For 9 crystals that contain iodine, the band gap is computed candidate by candidate with PBEsol+D3 in GPAW until one reaches 4.21 eV within 0.09 eV. The calculations used structures relaxed at the PBE level.

The mean atomic mass of each candidate is known beforehand and listed below.

| candidate | mean atomic mass (u) |
|---|---|
| LiI (wurtzite) | 66.92 |
| Zn2As3I (C2/c) | 80.40 |
| Cs2SnI3Br3 (Fmm2) | 111.66 |
| Ag6TeSI2 (C2) | 106.07 |
| AgI (zinc blende) | 117.39 |
| Cs2SnI3Cl3 (Fmm2) | 96.84 |
| CaCdI2F2 (R-3m) | 74.05 |
| AgI (wurtzite) | 117.39 |
| AuI (wurtzite) | 161.94 |

Among crystals that contain iodine, previous calculations indicate that those with a higher mean atomic mass mostly have a smaller band gap, which is used to select the next candidate.

Starting with Zn2As3I, the band gap is 0.88 eV. The result is too low. Next is a crystal with a lower mean atomic mass: LiI, with 66.92 u. It gives 4.23 eV. As this result lies within tolerance of the target value, this crystal is the one sought.